Calculations with r2SCAN in the unnamed code are run on one candidate at a time to find which of 10 films that contain platinum has a density of states near the Fermi level of 0.804 states/eV per atom, within 0.060 states/eV per atom. Earlier calculations give the mean nearest-neighbour distance of each candidate, and these values are listed in the following table.

```
candidate	crystal structure	film	mean nearest-neighbour distance (Å)
BaPtSi3(100)	I4mm	6.6 Å	2.62
Ni2PtRu3(100)	Pmma	5.6 Å	2.52
PtAs(10-10)	NiAs type	13.4 Å	2.58
Pt4B(0001)	R-3m	10.5 Å	2.29
PtSi(110)	Pnma	7.6 Å	2.36
Pt3Rh(111)	Cu3Au type	6.7 Å	2.73
ThPt2B2C(100)	I4/mmm	3.8 Å	1.88
Pd2Pt7(0001)	P-31m	13.5 Å	2.76
Pt3O4(111)	Pm-3n	8.1 Å	1.94
Al6NiCuPt2(11-20)	P3m1	6.2 Å	2.47
```

For films that contain platinum, earlier results show that the mean nearest-neighbour distance and the density of states near the Fermi level mostly rise together, with a larger mean nearest-neighbour distance usually meaning a higher density of states near the Fermi level. This pattern guided which candidates were tried. The search begins with ThPt2B2C(100), and the calculation gives 0.438 states/eV per atom. That result is too low, so the next candidate is a crystal with a larger mean nearest-neighbour distance: Pt3O4(111), whose mean nearest-neighbour distance is 1.94 Å. It gives 0.811 states/eV per atom. With this the search ended, since this crystal meets the target of 0.804 states/eV per atom, after two runs in total.